**Target minimum optical phonon frequency in crystals of space group R3m: a candidate search**

A minimum optical phonon frequency of 19.3 cm⁻¹, with a tolerance of 2.0 cm⁻¹, is to be found among 10 crystals of space group R3m. Each candidate is calculated separately with SevenNet-0 in SevenNet.

The following table lists the previously calculated bulk modulus of each candidate.

```
candidate   bulk modulus (GPa)
YSc2Al2N5                226.0
AlInO3                   178.6
ZnCuSe2                   60.3
Si3SnC4                   43.6
ZrHf2NbO8                235.2
InAuTeSe                  24.0
Al2GaIn2P5                70.6
Ti2TaCo8W                212.3
Sc2Zn2CdO6               135.3
Ti4CrFe2Cu               155.5
```

Since earlier results for crystals of space group R3m show that a higher minimum optical phonon frequency is mostly found together with a higher bulk modulus, the candidates were chosen accordingly. For Si3SnC4, taken as the first candidate, 41.6 cm⁻¹ is obtained. Too high a value is obtained, so the search moves to a lower bulk modulus. InAuTeSe, at 24.0 GPa, gives 18.4 cm⁻¹. The result lies within tolerance, so this is the crystal being searched for.